This entry searches 10 germanium vacancies for one with a defect formation energy of 9.559 eV, within 0.300 eV. Each candidate is calculated in turn with MACE-MPA-0 in MACE.

Here are the candidates together with their outward shift of the neighbours, as found in earlier calculations.

```
candidate  crystal structure                                                defect  mean outward shift of neighbours (Å)
Ge5Sn3                  Amm2            Ge vacancy (site 3 of 4), cell of 31 atoms                                  -0.4
Si2GeN4                   Cc                          Ge vacancy, cell of 27 atoms                                   0.1
ZnCu2GeS4              I-42m                          Ge vacancy, cell of 31 atoms                                  -0.1
Si5Ge3                    Cm  Ge vacancy (next to 1 Ge and 3 Si), cell of 31 atoms                                  -0.2
Ti4Si3Ge                Fmmm                          Ge vacancy, cell of 31 atoms                                   0.0
KAgGeF6                F-43m                          Ge vacancy, cell of 35 atoms                                   0.5
Ge3N4                  Fd-3m            Ge vacancy (4-fold site), cell of 27 atoms                                   0.1
Ge2SiN4               P2_1/m            Ge vacancy (site 1 of 2), cell of 27 atoms                                   0.0
Ag2GeO3                 Pmmn                          Ge vacancy, cell of 23 atoms                                   0.3
Si7Ge                    R3m                          Ge vacancy, cell of 31 atoms                                  -0.3
```

For germanium vacancies, earlier results point to a simple pattern: the outward shift of the neighbours and the defect formation energy tend to rise together. A larger outward shift of the neighbours mostly means a higher defect formation energy, and the choice follows from that.

The first candidate is the Ge vacancy in Ag2GeO3, and its defect formation energy comes out as 7.173 eV.

The value falls short, so the search turns to the Ge vacancy in KAgGeF6, whose outward shift of the neighbours is larger at 0.5 Å. Its result is 9.631 eV.

So this is the crystal in question, and the search stops after two runs.